Calculations with PBEsol in VASP 6.6.1 are used to search 10 crystals that contain indium for one whose formation energy comes to −1.582 eV/atom, allowing a deviation of 0.060 eV/atom, with one candidate calculated at a time.

The mean atomic mass of each candidate is already known and is listed in the table below.

```
candidate	structure	mean atomic mass (u)
Ga2In3Sb3As2	R3m	99.90
In3Ni2Au3Pd4	P3m1	123.20
In2SbAs	P4/mmm	106.58
Sc2InN3	P2_1/m	41.13
AlInS3	R-3c	47.60
Ga2InBiN2	P3m1	81.88
In4As3P	Pmm2	89.38
Al3InSbAsP2	Pm	56.80
Sc5InN6	Cm	35.30
In2NiF4	I4/mmm	52.05
```

The choice of candidates is guided by earlier results for crystals that contain indium, in which the formation energy is mostly higher where the mean atomic mass is higher. Starting with Ga2In3Sb3As2, the calculation gives a formation energy of −0.069 eV/atom. The result is too high, so a candidate with a lower mean atomic mass is needed, and Sc5InN6, at 35.30 u, gives −1.601 eV/atom. This crystal thus meets the target of −1.582 eV/atom, which concludes the search.